We seek the strain along [11-20] under uniaxial stress at which the uniaxial stress of Li (hcp) comes to −0.24 GPa, within 0.02 GPa. Each run is a calculation with PBE in VASP. Runs are possible at -2, -1, +1 and +2 % and at no other setting.

A first calculation at +1 % gives 0.03 GPa.
The current value is too high. Since more stretching needs more tensile stress, the setting should move accordingly. The next run uses −2 %. Its value is −0.25 GPa.
This lies within the tolerance. The search ends here.
By interpolation, a value of precisely −0.24 GPa corresponds to about −1.89 %.